Screening nitrogen-doped crystals for a target substitution energy

Among 8 nitrogen-doped crystals, a crystal is sought whose substitution energy equals -1.58 eV to within 0.30 eV. Candidates are calculated one after the other with PBE in the unnamed code.

The change in volume per atom of each candidate is known from earlier calculations and is listed below.

```
candidate   crystal structure                                                            defect  change in volume (%)
Sr2MgReO6               Fm-3m                                         N-doped, cell of 40 atoms                  0.33
HfTa3C4                  R-3m  N-doped, +3% biaxial strain in the (111) plane, cell of 32 atoms                 -0.06
MgNi3C                  Pm-3m                                         N-doped, cell of 35 atoms                 -0.01
HfSiO4               I4_1/amd                                         N-doped, cell of 36 atoms                  0.64
LuScAl2O6               P-3m1                                         N-doped, cell of 30 atoms                  0.70
Ti3NbAl2C2               P3m1                                         N-doped, cell of 32 atoms                 -0.57
TaSi5C6                  P3m1                                         N-doped, cell of 48 atoms                 -0.38
Si3GeSn2C4               P3m1                                         N-doped, cell of 40 atoms                  0.27
```

For nitrogen-doped crystals, earlier results indicate that the substitution energy is mostly higher where the change in volume per atom is larger. The choice of the next candidate follows this.

Starting with N-doped HfSiO4, the calculation gives a substitution energy of 5.26 eV.

Since the value is too high, a candidate with a smaller change in volume per atom follows, namely N-doped TaSi5C6 with -0.38 %. The calculation gives -0.73 eV.

A straight line through the last two results puts the target at a change in volume per atom of about -0.52 %. Of the remaining candidates, N-doped Ti3NbAl2C2 comes nearest (-0.57 %), and it gives -1.40 eV.

This crystal is therefore the one sought, and the search ends.